The question was which of these 10 crystals of space group R-3 that contain oxygen has a band gap of 3.188 eV, give or take 0.080 eV. I ran the candidates one by one with PBE in VASP.

Below is what earlier calculations give for the formation energy of each candidate.

| candidate | formation energy (eV/atom) |
|---|---|
| LiSbO3 | −1.6944 |
| La2ZnNiO6 | −2.2682 |
| HfTeH2O6 | −1.4945 |
| HfFeO3 | −2.3985 |
| WTeO6 | −1.4605 |
| HfZnIn2O6 | −2.0200 |
| CaLa2TiO6 | −3.2859 |
| La2TiZnO6 | −2.9817 |
| La2WO6 | −2.9283 |
| Tl6WO6 | −1.1149 |

Among crystals of space group R-3 that contain oxygen, a higher formation energy mostly goes with a smaller band gap. That guides the choice here. The first run was for HfFeO3. It gave a band gap of 0.000 eV. That is too low, so I picked a crystal with a lower formation energy: CaLa2TiO6, at −3.2859 eV/atom. It gave 3.171 eV. This one fits, so I stopped here.